The goal is the biaxial strain in the (0001) plane that brings the density of Ge3N4 (P31c) to 5.126 g/cm³, within 0.010 g/cm³. We calculate with r2SCAN in VASP 6.6.1. A run is possible at -2, -1, 0, +1 and +2 %, and at no setting in between or beyond.

Starting at 0 %, the calculation gives 5.226 g/cm³.

The current value is too high, and stretching a crystal usually lowers its density. The search therefore continues with +2 %, where it finds 5.085 g/cm³.

A straight line through the two latest runs hits the target at roughly +1.4 %. At +1 %, the nearest available setting, the result is 5.156 g/cm³.

Between +1 % and +2 % the result passes the target of 5.126 g/cm³, but both values stay outside the tolerance and no further setting is available. The best result is 5.156 g/cm³, at +1 %. A straight line through the two results reaches the target at about +1.4 %.